At which share of N replaced by O does the distance to the site's neighbours of TaNb2N3 (P-6m2) equal 2.271 Å, within 0.003 Å? PBEsol calculations in the unnamed code are used to answer this. Runs are available at 0, 3.7, 8.33 and 16.67 % and at no intermediate or further settings.

A first run at 0 % results in 2.215 Å.

The first run used a setting at one end of the available range, and the result was too low. Only settings on one side are therefore left, and 3.7 % was run next. It gave 2.235 Å.

The straight line through the two most recent results crosses the target at about 10.4 %. At 8.33 %, the nearest setting available, the result is 2.236 Å.

Since the value moved toward the target but did not reach it, the next run is at 16.67 %, further in the same direction. It gives 2.273 Å.

This meets the target: at 16.67 %, the value is 2.273 Å.